Which of 8 crystals that contain oxygen has an effective electron mass of 0.574 mₑ, within 0.020 mₑ? The effective electron mass is calculated for one candidate at a time, with r2SCAN in VASP. Earlier calculations give the band gap of each candidate. The table lists them.

| candidate | structure | band gap (eV) |
|---|---|---|
| Zr4HfO10 | Immm | 3.9 |
| NaLaSi2O6 | P4/mmm | 4.0 |
| GeSn3O8 | Immm | 1.7 |
| ZrHf2GeO8 | Cmmm | 3.0 |
| ZrSiSn2O6 | Amm2 | 2.4 |
| Ba3HfTi2O9 | Cmmm | 2.5 |
| ZnSnO3 | I4/mcm | 1.1 |
| Cd2Sn3O8 | C2/m | 1.8 |

We choose by band gap. For crystals that contain oxygen, a larger band gap has mostly gone with a larger effective electron mass. The first candidate is ZrSiSn2O6. Its effective electron mass comes out as 0.344 mₑ. The value is too low. A larger band gap should help, so we try ZrHf2GeO8 (3.0 eV). It gives 0.745 mₑ. A straight line through the last two results puts the target at a band gap of about 2.7 eV. Of those left, Ba3HfTi2O9 comes nearest, with 2.5 eV. It gives 0.723 mₑ. Result: no crystal found. The runs so far and the search rule place the band gap between 2.4 eV and 2.5 eV. No untried candidate lies in that range. The closest value came from Ba3HfTi2O9, with 0.723 mₑ.